Finding the share of As replaced by P at which GaIn5Sb3As3 (Pm) reaches a given formation energy

The target is a formation energy of -0.1111 eV/atom for GaIn5Sb3As3 (Pm), within 0.0009 eV/atom, and the setting to find is the share of As replaced by P. The runs used PBEsol in Quantum ESPRESSO. The available settings for runs are 0, 33.3, 66.7 and 100 %, and no others.

The first run, at 66.7 %, gives -0.0996 eV/atom.

The value lies above the target. To learn which way to go, a second run was made at 0 %, giving -0.1162 eV/atom.

The last two runs give a linear estimate of about 20 %. The next run is at 33.3 %, the nearest setting, and gives -0.1113 eV/atom.

That is within the tolerance of the target, so the search ends here.

Here are the runs, in the order in which they were made:

```
share replaced (%),formation energy (eV/atom)
66.7,-0.0996
0,-0.1162
33.3,-0.1113
```